This example shows how to search 14 crystals that contain calcium for an effective electron mass of 0.394 mₑ, to within 0.030 mₑ, by calculating the effective electron mass of one candidate at a time with LAK in VASP. A separate method, PBE, was used to relax the crystal structures before these calculations were run. Here is the band gap of each candidate, as found in earlier calculations.

| candidate | structure | band gap (eV) |
|---|---|---|
| CaIn2Se4 | I-42m | 1.7 |
| Ca2ZrSnO6 | Amm2 | 3.5 |
| Ca2TiSnO6 | Amm2 | 3.2 |
| CaY2S4 | spinel | 3.2 |
| SrCaSnPbO6 | Cm | 1.4 |
| CaIn2AsP | P6_3mc | 0.8 |
| CaMgC4 | Cm | 2.7 |
| Ca2PbF6 | P-3m1 | 5.2 |
| Ca3Ti2SnO9 | Amm2 | 3.0 |
| Ca2ScVO6 | I4/m | 2.0 |
| Ba2CaSn3O9 | Amm2 | 1.8 |
| CaZr2PbO6 | P4/mmm | 3.4 |
| Ca2PbBr6 | P-3m1 | 3.7 |
| CaIn2SbP | P6_3mc | 0.4 |

For crystals that contain calcium, earlier results suggest that the effective electron mass is mostly larger where the band gap is larger. This is our guide in choosing the next candidate.

We start with CaMgC4, whose effective electron mass comes out as 0.519 mₑ. Too high. Following the rule of thumb, we move to a smaller band gap and try Ca2ScVO6 (2.0 eV), which gives 1.164 mₑ. With Ca2ScVO6, we have moved away from the target despite the rule of thumb. The band gap alone does not decide the result, and we carry on searching. We are above the target, so we go to CaIn2SbP, whose band gap is smaller at 0.4 eV. This gives 0.227 mₑ. If we draw a straight line through the last two results, the target falls at a band gap of roughly 0.7 eV. The closest remaining candidate is CaIn2AsP (0.8 eV), which gives 0.248 mₑ. Since the value is too low, we look for a larger band gap. SrCaSnPbO6 has 1.4 eV, and its result is 0.408 mₑ. This lies within the tolerance, so we have found our crystal after five runs.